### Determination of the share of S replaced by Te that yields a target lattice parameter b in WMo3Se3S5 (Pm)

At which share of S replaced by Te does the lattice parameter b of WMo3Se3S5 (Pm) come to 3.2323 Å, within 0.0100 Å? This is determined from rev-vdW-DF2 calculations carried out in CP2K. Calculations can be carried out only at 0, 20, 60, 80 and 100 %.

The initial run is made at 60 % and yields 3.3812 Å.

The first result lies above the target, but the direction in which to proceed cannot be inferred from one run. At 20 %, the value is 3.2777 Å.

A straight line through the last two runs reaches the target at about 2 %. The nearest available setting, 0 %, gives 3.2263 Å.

The target, 3.2323 Å, is thus reached within the tolerance after three runs.